Among 9 crystals of space group P4mm, I looked for one with a formation energy of -0.285 eV/atom within 0.050 eV/atom, calculating the formation energy with r2SCAN+rVV10 in VASP for one candidate at a time.

Earlier calculations provide the mean nearest-neighbour distance for each of the candidates. These values are collected in the table below.

\begin{tabular}{lr}
\hline
candidate & mean nearest-neighbour distance (Å) \\
\hline
LiNbSe3 & 2.47 \\
LiNbO3 & 1.94 \\
MgSn5Se6 & 2.78 \\
Nb2Cr2CN & 2.07 \\
LiNbS3 & 2.34 \\
ZnGeSe2 & 2.55 \\
MgCdSn2O4 & 2.13 \\
CdSnSe2 & 2.75 \\
MgSn5S6 & 2.65 \\
\hline
\end{tabular}

The choice of candidates was guided by earlier results for crystals of space group P4mm, in which a larger mean nearest-neighbour distance was mostly accompanied by a higher formation energy.

The first candidate was LiNbSe3, for which I obtained a formation energy of -0.729 eV/atom. With the result too low, I selected MgSn5S6, which has a larger mean nearest-neighbour distance of 2.65 Å. It yielded -0.565 eV/atom. That is too low. Moving to a larger mean nearest-neighbour distance, I calculated CdSnSe2, whose mean nearest-neighbour distance is 2.75 Å, and found -0.292 eV/atom. With this result inside the tolerance, I identified this crystal as the one sought.